The question was which of 13 crystals that contain indium has a band gap of 2.32 eV, to within 0.09 eV. I calculated the band gap for one candidate at a time with PW91 in SIESTA. I should mention that the crystal structures were relaxed beforehand with PBE, not with the method used here.

For guidance, the table below gives the known mean atomic mass of each candidate.

```
candidate,mean atomic mass (u)
CrInO3 (Pna2_1),43.0
LuInCu2 (Heusler),104.2
Al2InN3 (Cmc2_1),35.1
AlInSbAs (R3m),84.6
ZrMnInAu (P4mm),114.5
ScInCu2 (Heusler),71.7
AlInAsP (Pm),61.9
In2Cd3GeO8 (Cm),54.8
GaIn2Sb3 (Pm),110.8
SrIn2S4 (Cccm),63.6
AlGa2InO6 (R3),37.7
Al3InAs2P2 (Pm),50.9
LaInRh (P-62m),118.9
```

Earlier results for crystals that contain indium show that those with a higher mean atomic mass mostly have a smaller band gap, and I used that to guide the choice. First up was Al3InAs2P2, at 1.13 eV. Too low, so I moved to a crystal with a lower mean atomic mass, namely Al2InN3 (35.1 u), which gave 2.26 eV. So this is the crystal in question, and the search ended after two runs.